# Tuning the formation energy of Li4ScNbN4 (P2/m) by share of Li replaced by Na

For Li4ScNbN4 (P2/m), the share of Li replaced by Na is sought at which the formation energy equals −0.95 eV/atom within 0.02 eV/atom. All runs use PBEsol in VASP. The data cover the settings 0, 25, 50, 75 and 100 % and no others.

The search begins at 50 %, with a result of −0.86 eV/atom. Since one run cannot show the direction, a second is made at 0 % after this high value. It returns −1.13 eV/atom.

Drawing a straight line through the two latest results puts the target near 33 %. At 25 %, the nearest setting, the result is −0.95 eV/atom. The search is complete after three runs, since the result lies within the tolerance.